The question for GeC (zinc blende) is at which biaxial strain in the (110) plane its mean nearest-neighbour distance reaches 1.9521 Å, within 0.0020 Å. I am answering it with PBEsol calculations in VASP. I can only run calculations at the following settings: -2.25, -1.5, -0.75 and 0 %.

My first calculation was at -2.25 %. The result is 1.9418 Å. The value so far was too low. Since stretching a crystal usually moves its atoms apart, I moved to -0.75 %, on the side this points to, and obtained 1.9643 Å. Drawing a straight line through the last two results, I estimate the target at roughly -1.56 %. I ran the closest available setting, -1.5 %, and got 1.9528 Å. Since this is within the tolerance, no further runs were needed.

Below is the full list of my runs up to this point, given in the order I ran them.

```
strain (%)  mean nearest-neighbour distance (Å)
-2.25                                    1.9418
-0.75                                    1.9643
-1.5                                     1.9528
```